## A search through elemental crystals for a specific minimum optical phonon frequency

The question is which of 16 elemental crystals has a minimum optical phonon frequency of 74.22 cm⁻¹, within 5.00 cm⁻¹. The minimum optical phonon frequency is calculated with PBEsol in GPAW 26.7.0, one candidate at a time. Here are the bulk moduli of the candidates, taken from calculations done before:

| candidate | structure | bulk modulus (GPa) |
|---|---|---|
| Ge | Ia-3 | 66 |
| S | P3_221 | 13 |
| Ti | hcp | 121 |
| La | hcp | 27 |
| Li | hcp | 14 |
| Si | Ia-3 | 92 |
| Be | hcp | 124 |
| Rb | hcp | 3 |
| Ag | P6_3/mmc | 120 |
| Sn | I4_1/amd | 57 |
| Te | P3_221 | 37 |
| Si | R-3 | 86 |
| Na | hcp | 8 |
| Se | P3_121 | 30 |
| Ti | P6/mmm | 122 |
| Te | P3_121 | 37 |

Earlier results for elemental crystals show that those with a higher bulk modulus mostly have a higher minimum optical phonon frequency. That is a useful guide when choosing the next candidate.

For Sn, the first one tried, the minimum optical phonon frequency is 45.10 cm⁻¹.

That is too low, so the next candidate should have a higher bulk modulus: Si (R-3), with 86 GPa. It gives 119.02 cm⁻¹.

A straight line through the last two results puts the target at a bulk modulus of about 68 GPa. Of the remaining candidates, Ge comes nearest (66 GPa), and it gives 72.16 cm⁻¹.

So this crystal is the one, found after three runs.